We search for the share of Al replaced by Ga at which the density of ThAlRh (P-62m) reaches 10.423 g/cm³ within 0.070 g/cm³, computing each run with PBEsol in the unnamed plane-wave code. Runs are possible only at 0, 33.3, 66.7 and 100 %, and the search therefore stays within this set.

Starting at 66.7 %, we find 10.910 g/cm³. The result exceeds the target. We test 100 % to learn which way the value moves and get 11.348 g/cm³. A linear estimate from the last two runs places the target near 30 %. We run at 33.3 %, the closest setting available, and obtain 10.470 g/cm³. This is close enough to the target of 10.423 g/cm³, and the protocol ends after three runs.